Target band gap for WS2 (P6_3/mmc): search over biaxial strain in the (0001) plane

The biaxial strain in the (0001) plane is sought at which WS2 (P6_3/mmc) has a band gap of 0.864 eV, to within 0.004 eV. The band gap is calculated with PBE+D3(BJ) using GPAW 26.7.0. Runs can be performed at -2.4, -1.2, 0, +1.2 and +2.4 %, and at no other setting.

Starting at −1.2 %, the calculation returns 0.893 eV.

The result exceeds the target. To establish the direction, a second run is made at +1.2 %. It gives 0.863 eV.

The deviation from the target is within the tolerance. The search therefore ends.